Matching a wanted density within crystals that contain selenium

This section looks for a density of 3.7 g/cm³, within 0.1 g/cm³, among 8 crystals that contain selenium. We compute the density of each candidate separately, with PET-MAD-S 1.6 in UPET. We already know the mean atomic mass of every candidate. The values are listed here.

| candidate | structure | mean atomic mass (u) |
|---|---|---|
| K5AgSe3 | P-62m | 60.0 |
| LiPSe2 | Cc | 49.0 |
| W2Se3O3 | Cmm2 | 81.6 |
| Zn5HgTe4Se2 | P3m1 | 99.7 |
| NaBiSeS | R3m | 85.8 |
| SnSeS | Imma | 76.6 |
| Hf2Sn2SeS7 | P1 | 74.8 |
| Pb6Te2SeS3 | C2/m | 139.5 |

Earlier work on crystals that contain selenium shows a trend. A higher mean atomic mass mostly comes with a higher density. The next candidate is chosen with this in mind. The search begins with NaBiSeS, which gives a density of 5.6 g/cm³. Since the result is too high, LiPSe2 comes next. Its mean atomic mass of 49.0 u is lower. The calculation gives 3.7 g/cm³. This crystal meets the target of 3.7 g/cm³. No more candidates need testing.